Calculations with rev-vdW-DF2 in VASP 6.6.1 are used to determine the biaxial strain in the (001) plane at which WMoO6 (P2_1/m) attains a volume per atom of 12.74 Å³, to within 0.01 Å³. Runs are possible at no settings other than -1.5, -0.75, 0, +0.75 and +1.5 %, so the question can be answered only to within the spacing of this set.

We begin at -1.5 %, where the calculation gives 12.68 Å³.

It is known that stretching a crystal usually gives it more volume. With the current value too low, this fixes the side on which the search must continue, and the run with 0 % returned 12.74 Å³.

This meets the target 12.74 Å³ within the tolerance, which concludes the search after two runs.